The aim is a mean nearest-neighbour distance of 1.711 Å for Na2CO3 (P6_3/mmc), within 0.002 Å, by changing the biaxial strain in the (0001) plane. Each setting was calculated with PBE, using GPAW 26.7.0. Since the calculations can only be done at 0, +1.5, +3 and +4.5 %, the question really comes down to which of these settings gets closest.

A first run at 0 % gives 1.699 Å.

The current result is too low, and stretching a crystal usually moves its atoms apart. Putting those two together, the next setting to try was +1.5 %. It gave 1.710 Å.

Since this is within the tolerance, the search is finished, with two runs in total.